At which biaxial strain in the (0001) plane does the volume per atom of Si2Ge (P-3m1) reach 21.415 Å³, within 0.060 Å³? Calculations with PBEsol in GPAW answer this. Runs are possible only at 0, +1.2, +2.4 and +3.6 %.

At 0 %, the first run gives 20.995 Å³.

So far the result is too low. Because stretching a crystal usually gives it more volume, the search turns to +2.4 %. The run there gives 21.799 Å³.

From the last two results, a straight line suggests roughly +1.3 %. The nearest choice is +1.2 %, which gives 21.393 Å³.

This falls within the tolerance, so the search for 21.415 Å³ ends with three runs.